To find a crystal with a density of states near the Fermi level of 0.330 states/eV per atom (within 0.010 states/eV per atom) among 11 crystals that contain tantalum, I ran AM05 calculations in VASP, one candidate after another. The mean atomic mass of every candidate is already known and is listed below.

| candidate | mean atomic mass (u) |
|---|---|
| Ti2TaGe6 (C222) | 79.2 |
| TaMo2 (CdI2 type) | 124.3 |
| Ta2NbMoP4 (P3m1) | 84.3 |
| TiTaVSi6 (P2) | 49.8 |
| TiTaCN (R3m) | 63.7 |
| TiTaW2 (P4mm) | 149.1 |
| TaP (P-62m) | 106.0 |
| TaVMoC2 (R3m) | 70.4 |
| Ta3Si5Ge (Cm) | 84.0 |
| Ta4AlGeC2 (P-6m2) | 105.9 |
| Zr3TaC4 (Pm-3m) | 62.8 |

Among crystals that contain tantalum, a higher mean atomic mass usually goes with a higher density of states near the Fermi level, at least in earlier results. That steered which candidates I picked.

1. TiTaW2 was calculated first and gave a density of states near the Fermi level of 1.098 states/eV per atom.
2. That is too high, so the next candidate had a lower mean atomic mass: Zr3TaC4, at 62.8 u. It gave 0.213 states/eV per atom.
3. A straight line through the last two results puts the target at a mean atomic mass of about 74.2 u. Of those left, TaVMoC2 comes nearest with 70.4 u, and it gave 0.626 states/eV per atom.
4. A linear estimate based on the last two runs points to a mean atomic mass of about 65.0 u, so I took TiTaCN, whose mean atomic mass of 63.7 u is the nearest remaining. It gave 0.327 states/eV per atom.

This crystal fits the target, so no further candidates needed checking.